# Biaxial strain in the (010) plane needed for a chosen density in InAg2Sn (Cmmm)

This entry tracks a search for the biaxial strain in the (010) plane that brings the density of InAg2Sn (Cmmm) to 8.75 g/cm³, within 0.02 g/cm³, using PBE calculations in SIESTA. Bear in mind that we can only look at -2, -1, 0, +1 and +2 %, since those are the settings for which runs can be done here.

At -1 %, the starting point, the result is 8.65 g/cm³.

The value so far is too low. Since stretching a crystal usually lowers its density, the next setting to try is -2 %, which gives 8.75 g/cm³.

This is within the tolerance of the target, so the search stops here after two runs.